Among 13 crystals of space group P3m1, we look for one with a density of 4.39 g/cm³, to within 0.20 g/cm³. Calculations use PET-OMAD-S in UPET, one candidate per run.

The table below gives the known mean atomic mass of every candidate.

```
candidate   mean atomic mass (u)
MoSi3C4                       29
ZnPb2SeS2                    104
HfGe3Pb5C3                   122
Ga3BiSbP                      95
Y3Sc2AlN6                     39
ZrNb2CN2                      53
Mg6Te2SeS3                    48
Al2In2Sb3P                    85
Si2Ge                         43
Si3Ge9Sn4                     76
Al2GaSbAs2                    66
Ge9Sn4Pb3                    109
Si2SnPb                       96
```

We choose candidates with one rule in mind: in earlier results for crystals of space group P3m1, those with a higher mean atomic mass mostly had a higher density.

The calculation for Ga3BiSbP, our first candidate, gives a density of 5.97 g/cm³. The value is above the target. A lower mean atomic mass is therefore sought, and Al2GaSbAs2 (66 u) is calculated next, giving 4.40 g/cm³. That matches the target within the tolerance. This crystal is the one we were looking for.